The density of In2AsP (Pmn2_1) is to be brought to 5.19 g/cm³, within 0.02 g/cm³, by varying the share of In replaced by Ga. Each run is a PET-OMAD-S calculation in UPET. Only the settings 0, 25, 50, 75 and 100 % are available for runs.

At 75 % the first run gives 4.90 g/cm³. Too low. With one run the direction is unknown, so a second run is made at 25 %. It gives 5.13 g/cm³. The step helped but did not reach the target. A run further on, at 0 %, yields 5.20 g/cm³. This matches the target of 5.19 g/cm³ within the tolerance, so the search ends after three runs. For exactly 5.19 g/cm³, interpolation between runs gives about 3.6 %.

In order, the runs were as follows.

| share replaced (%) | density (g/cm³) |
|---|---|
| 75 | 4.90 |
| 25 | 5.13 |
| 0 | 5.20 |